### Lattice parameter a across a set of crystals with the cubic perovskite structure

Which of 10 crystals with the cubic perovskite structure has a lattice parameter a of 3.72 Å, within 0.06 Å? The lattice parameter a is calculated with LDA in VASP, one candidate at a time. The table below gives the known mean atomic mass of every candidate.

| candidate | mean atomic mass (u) |
|---|---|
| FePbO3 | 62 |
| TlSnCl3 | 86 |
| KNbO3 | 36 |
| SrFeO3 | 38 |
| CsAuF3 | 77 |
| LiTeO3 | 37 |
| PbZrO3 | 69 |
| BaFeO3 | 48 |
| TlNiF3 | 64 |
| CsPbCl3 | 89 |

The choice is guided by earlier results for crystals with the cubic perovskite structure, in which a higher mean atomic mass mostly coincides with a larger lattice parameter a.

For the first candidate, TlNiF3, the lattice parameter a comes out as 3.98 Å. This lies above the target. With its lower mean atomic mass of 62 u, FePbO3 is calculated next and gives 3.76 Å. This crystal meets the target of 3.72 Å within the tolerance, and the search stops.